Here the task is to find the biaxial strain in the (0001) plane that brings the mean nearest-neighbour distance of ZnGeN2 (R-3m) to 2.0840 Å, with a tolerance of 0.0010 Å. The runs are done with PBE+U in VASP. My calculations are limited to the following settings: -1, -0.5, 0, +0.5 and +1 %.

Starting at 0 %, I find 2.0960 Å.

I have a value that is too high. Because stretching a crystal usually moves its atoms apart, the next setting to try is -0.5 %, and it yields 2.0902 Å.

A straight line through the last two runs reaches the target at about -1.03 %. The nearest setting available is -1 %, which gives 2.0844 Å.

This is close enough to the target of 2.0840 Å, and the search ends after three runs.